On the pressure required for a given density of Ca4SbBr2N (I-4m2)

This problem asks for the pressure that brings the density of Ca4SbBr2N (I-4m2) to 3.855 g/cm³, within 0.020 g/cm³. Each run is a PBEsol calculation in VASP. A run may be performed at each of the settings 0, 1, 2, 3 and 4 GPa, but at no other setting.

The initial calculation at 3 GPa yields 3.902 g/cm³. With the value too high, the choice of the next setting follows from physics: pressure raises the density. The run at 2 GPa gives 3.824 g/cm³. The target of 3.855 g/cm³ lies between the results for 2 GPa and 3 GPa, which are neighbouring settings, but neither result is within the tolerance. The closer of the two is 2 GPa, with 3.824 g/cm³. A straight line between the two results reaches the target at about 2.4 GPa.